## Searching crystals that contain lanthanum for a given density of states near the Fermi level

Candidates: 12 crystals that contain lanthanum. Target density of states near the Fermi level: 0.31 states/eV per atom, within 0.03 states/eV per atom. Method: WC in Elk, one candidate at a time. Structure relaxation used a different method: r2SCAN. The mean atomic mass of all candidates is already at hand:

```
candidate    structure  mean atomic mass (u)
LaRhSn3           I4mm                119.59
LaInN2          P4/mmm                 70.44
LaRhSi3           I4mm                 65.22
LaZn         CsCl type                102.14
LaTiSO2         P4/mmm                 50.17
LaIn         CsCl type                126.86
LaB6             Pm-3m                 29.11
LaH2          fluorite                 46.98
LaAl         CsCl type                 82.95
LaCd         CsCl type                125.66
LaTiTeO2        P4/mmm                 69.28
LaAl2      cubic Laves                 64.29
```

The choice is guided by earlier results for crystals that contain lanthanum. There, a higher mean atomic mass usually means a higher density of states near the Fermi level.

The opening candidate, LaCd, yields 1.38 states/eV per atom.

The result is too high. Next is LaB6, with a lower mean atomic mass (29.11 u). It gives 0.13 states/eV per atom.

A straight line through the last two results puts the target at a mean atomic mass of about 43.01 u. Of the remaining candidates, LaH2 comes nearest, at 46.98 u. It gives 0.33 states/eV per atom.

The result matches 0.31 states/eV per atom. This crystal is the answer.